Aim: find the biaxial strain in the (001) plane at which InCuPCl (I2_12_12_1) has a volume per atom of 22.83 Å³, within 0.02 Å³. The runs use PBEsol in Quantum ESPRESSO. We can run at -1, 0, +1 and +2 % and at no other settings.

At +1 % the calculation returns 22.75 Å³.

Current result too low. Physically, stretching a crystal usually gives it more volume. That points towards +2 %, which returns 22.83 Å³. That is within the tolerance of the target, so the search stops here after two runs.